At what biaxial strain in the (0001) plane does the mean nearest-neighbour distance of Al3AsPN (P3m1) reach 2.1639 Å, to within 0.0010 Å? We answer this with calculations using r2SCAN in VASP. Calculations are possible at -1, 0, +1 and +2 %, but not at any setting in between.

At +1 %, the first calculation gives 2.1555 Å.

The value so far is too low. Since stretching a crystal usually moves its atoms apart, the next setting should be +2 %, which gives 2.1641 Å.

The target of 2.1639 Å is met within the tolerance, and the search ends here.

Interpolated between the runs, the value of exactly 2.1639 Å lies at about +1.98 %.